Finding the thickness of a film with (010) faces that gives Zn4SeS3 (Cm) a chosen electron affinity

At which thickness of a film with (010) faces does the electron affinity of Zn4SeS3 (Cm) reach 3.730 eV, within 0.020 eV? Calculations with PBE in GPAW answer this. The available settings are limited to 3.9, 5.9, 7.8 and 9.8 Å.

The first run is at 3.9 Å and gives 3.352 eV. At the extreme setting of the first run, the value is too low. This leaves settings on one side only. The search moves to 7.8 Å. It gives 3.737 eV. This lies within the tolerance. The search ends after two runs.